### Finding the pressure at which AlIn3As3P (Pm) reaches a wanted change in volume per atom

Problem: at which pressure does the change in volume per atom of AlIn3As3P (Pm) reach −4.575 %, within 0.300 %? I answer this with PBE calculations in VASP. Only the following settings can be computed: 1.5, 3, 4.5 and 6 GPa.

The first run, at 1.5 GPa, gives −2.509 %.

Starting from the extreme setting gave a value that is too high, so I move inward to 3 GPa. The result is −4.707 %.

This is within the tolerance, so the search ends here after two runs.

I estimate by interpolation between the runs that exactly −4.575 % corresponds to about 2.91 GPa.